Searching single layers for a wanted electron affinity

Among 10 single layers, we look for an electron affinity of 4.98 eV. A deviation of up to 0.10 eV is accepted. Candidates are calculated one by one with PBE+D3(BJ), using VASP. Each candidate's band gap has been calculated before. The values are listed below.

```
candidate    band gap (eV)
MgCdH4O4             2.550
Bi4Te3Se3            0.967
NaLiNb2Br12          1.484
CrGeTe3              0.208
Mg2H2O3              2.701
MgSbSe3              1.047
Zr2HfSe6             0.410
MgZnBr4              3.503
ZrTi2SnS8            0.360
GaTeCl               2.298
```

For single layers, a larger band gap mostly means a smaller electron affinity. We use this to choose the next candidate. The first candidate is ZrTi2SnS8. Its electron affinity comes out at 5.81 eV. Above the target. Next candidate: Bi4Te3Se3, with a larger band gap of 0.967 eV. Result: 4.61 eV. Since the result is too low, we choose a crystal with a smaller band gap. This is Zr2HfSe6, at 0.410 eV. Its result is 5.09 eV. The search ends here without a match. The results so far and the search rule place the wanted band gap between 0.410 eV and 0.967 eV. No untried candidate falls in that range. The closest result is that of Zr2HfSe6, at 5.09 eV.